At which thickness of a film with (110) faces does the work function of Cu (fcc) equal 4.714 eV, within 0.010 eV? Calculations with LDA in SIESTA settle it. Settings are fixed in advance. They are 3.8, 8.8, 13.9 and 18.9 Å, and runs are possible at these only.

At 8.8 Å, the first calculation gives 4.584 eV.

That is too low. The direction is not yet known. A second run goes at 3.8 Å. It gives 4.718 eV. The result meets the target of 4.714 eV within the tolerance. The search stops after two runs.